Here the task is to pick, out of 10 crystals that contain oxygen, one whose density is 8.15 g/cm³, within 0.20 g/cm³. Each candidate is run separately with MACE-MPA-0 in MACE 0.3.16.

For all candidates, the mean atomic mass is known beforehand:

| candidate | mean atomic mass (u) |
|---|---|
| ScGaSi2O7 (C2) | 26 |
| Zr3NbO8 (Pmmm) | 41 |
| Ca4SbAsO (I4mm) | 53 |
| CaZr2PbO6 (R3m) | 53 |
| ZrSiO4 (P-42_1m) | 31 |
| Ti3NbO8 (P2/m) | 30 |
| NiSnBi2O6 (Cm) | 69 |
| NbPb2SbO6 (P4/mmm) | 73 |
| RbLaPb2O6 (P4/mmm) | 73 |
| AlCdNO (Pmc2_1) | 42 |

Among crystals that contain oxygen, a higher mean atomic mass mostly goes with a higher density, at least in earlier results. That is a useful guide here.

First up is Ti3NbO8, which gives 4.53 g/cm³. Too low. Moving to a higher mean atomic mass, the next candidate is NiSnBi2O6 at 69 u, giving 8.10 g/cm³. Close enough: this is the crystal that was wanted.